Screening films that contain hafnium for a target ionisation energy

We searched among 11 films that contain hafnium for one with an ionisation energy of 8.55 eV, within 0.10 eV, calculating the ionisation energy with HSE06@PBE in GPAW for one candidate at a time. Prior to these calculations, the crystal structures were relaxed with r2SCAN. Earlier calculations provide the band gap for each candidate, and these values are collected in the following table.

```
candidate         crystal structure    film  band gap (eV)
HfO2(001)                  P4_2/mnm   6.4 Å           5.79
K4HfCS6(010)                   Imm2  11.3 Å           2.84
MgHf2O5(001)                   Cmcm  15.5 Å           5.20
HfGeO4(010)                    Cmmm   6.6 Å           3.89
Hf2N2O(101)                  I4/mmm   7.4 Å           3.85
ZrHfO4(010)                      Pc   5.2 Å           5.82
MgHfIn2O6(11-20)              P-3m1   3.5 Å           3.59
HfSiO4(010)                    Cmmm   6.6 Å           4.07
HfSiC2(11-20)                  P3m1   6.7 Å           1.93
Sr2HfSiO6(110)                Fm-3m  10.9 Å           2.90
Na2HfZnO4(010)                 C2/m   7.8 Å           3.23
```

Earlier results for films that contain hafnium show that those with a larger band gap mostly also have a higher ionisation energy, and this trend guided the choice among the candidates.

1. The first candidate, Sr2HfSiO6(110), gives an ionisation energy of 6.33 eV.
2. This is below the target, so we turned to a crystal with a larger band gap, namely MgHf2O5(001) (5.20 eV), which gives 6.66 eV.
3. The value falls short of the target, and we therefore selected ZrHfO4(010), whose band gap of 5.82 eV is larger. Its calculation gives 8.51 eV.

The crystal thus meets the target of 8.55 eV within the tolerance and is the one the search was aimed at.